Which biaxial strain in the (001) plane brings the density of Ba2SrTi3O9 (P4mm) to 5.68 g/cm³, give or take 0.01 g/cm³? The calculations below, done with PBEsol in VASP 6.6.1, settle it. As for the grid, it covers 0, +0.8, +1.6 and +2.4 % and nothing in between, since no other settings could be run.

The first run, at +0.8 %, gives 5.77 g/cm³.

The value so far is too high. Since stretching a crystal usually lowers its density, the next setting to try is +2.4 %, which gave 5.68 g/cm³. With that, the target is met within tolerance and no further runs are needed.